The density of HfO2 (Pca2_1) depends on the biaxial strain in the (001) plane. We seek the setting that gives 10.56 g/cm³, within 0.02 g/cm³, using calculations with SCAN in VASP. Calculations are available only at the following settings: 0, +1, +2 and +3 %.

Starting at 0 %, we obtain 10.71 g/cm³. As the value found so far is too high and stretching a crystal usually lowers its density, the search continues with +2 %. The result at this setting is 10.40 g/cm³.

From a linear estimate based on the last two runs, the target should be reached at about +1.0 %. The run at +1 %, the nearest possible setting, gives 10.56 g/cm³. This lies within the tolerance of the target, and the search ends here after three runs.